Which of these 13 crystals of space group I4/mmm that contain nitrogen has a transverse speed of sound of 5.1 km/s, give or take 0.1 km/s? We work through them one by one with SevenNet-l3i5 runs in SevenNet 0.13.0.

Known mean atomic mass values for the candidates:

```
candidate  mean atomic mass (u)
Sc2InN3                      41
Ti2N2O                       28
Sc2GaN3                      34
Zr2HfCN2                     67
YSc2N3                       37
Hf2TiN2O                     75
Hf3C2N                       96
Ti3C2N                       30
Zr2TiN2O                     46
Sc4AlN5                      28
YSc2AlN4                     33
YSc2InN4                     44
Sc2AlN3                      26
```

Among crystals of space group I4/mmm that contain nitrogen, a higher mean atomic mass mostly goes with a lower transverse speed of sound in earlier results. We use that to guide the choice.

Run 1 is Zr2TiN2O, and the transverse speed of sound comes out as 3.6 km/s. Too low, so we chose Sc2AlN3, with a lower mean atomic mass of 26 u. It gives 5.8 km/s. Going by a linear estimate, the target sits at a mean atomic mass of about 32 u. We ran YSc2AlN4 (33 u), the closest left, and got 5.1 km/s. So this crystal is the one the search was after. Done after three runs.